## Adjusting the biaxial strain in the (0001) plane to reach a target c-axis Drude plasma energy in PdTe2 (CdI2 type)

For PdTe2 (CdI2 type), the aim was to find the biaxial strain in the (0001) plane at which the c-axis Drude plasma energy reaches 5.27 eV, to within 0.02 eV. The calculations were made with PBEsol in the unnamed code. As it stands, we can compute results at -1, 0, +1 and +2 % and at no other settings.

The calculation at -1 %, the first of the series, gave 5.47 eV.

With the extreme setting of the first run giving too high a result, every remaining candidate lay on a single side of it. Of these, +1 % was tried next, and the calculation returned 5.27 eV. With this result the target is met within the tolerance, after two runs.